Which of 15 crystals of space group R-3m has a mean nearest-neighbour distance of 2.117 Å, within 0.030 Å? We calculate the mean nearest-neighbour distance with vdW-DF-C09 in SIESTA 5.4.2, one candidate at a time. Each candidate comes with a known mean atomic mass, as listed below:

| candidate | mean atomic mass (u) |
|---|---|
| GeBi2Te4 | 143.00 |
| MnCl2 | 41.95 |
| LiLa2Ag3 | 101.39 |
| Ti5C2N3 | 30.54 |
| GaS | 50.89 |
| Ti5Al2C3 | 32.93 |
| KYS2 | 48.03 |
| LiLaBr4 | 77.58 |
| As | 74.92 |
| MgGeN2 | 31.24 |
| Sb | 121.76 |
| ZnCl2 | 45.43 |
| Hf5C2N3 | 95.85 |
| LiVO2 | 22.47 |
| Zr5C2N3 | 52.22 |

Among crystals of space group R-3m, a higher mean atomic mass mostly goes with a larger mean nearest-neighbour distance, as earlier results show. The search uses this to choose its candidates. Starting with Hf5C2N3, we find a mean nearest-neighbour distance of 2.264 Å. Too high, so we pick a crystal with a lower mean atomic mass, namely LiLaBr4 at 77.58 u. It yields 2.919 Å. The value for LiLaBr4 moves the wrong way. Clearly the mean atomic mass is not all that counts. Since the value is too high, we choose LiVO2, with a lower mean atomic mass of 22.47 u. The calculation gives 2.014 Å. A straight line through the last two results puts the target at a mean atomic mass of about 28.74 u. Among the crystals left, Ti5C2N3 comes nearest with 30.54 u, and it gives 2.120 Å. The crystal thus fulfils the condition, and the search ends after four runs.